The pressure at which Ca2PI (R-3m) reaches a target isotopically pure lattice thermal conductivity at 300 K

We determine the pressure at which Ca2PI (R-3m) has an isotopically pure lattice thermal conductivity at 300 K of 3.4 W/(m K). The tolerance is 0.2 W/(m K). Calculations use PBEsol as implemented in Quantum ESPRESSO 7.5. Calculations are available only at 0, 2, 4 and 8 GPa.

We start at 0 GPa. This gives 2.5 W/(m K). Starting from the end of the range gives a value that falls short of the target. All remaining settings lie on one side. The next choice is 2 GPa, giving 3.5 W/(m K). The search is complete after two runs, as this result lies within the tolerance. An interpolation between the runs places exactly 3.4 W/(m K) near 1.80 GPa.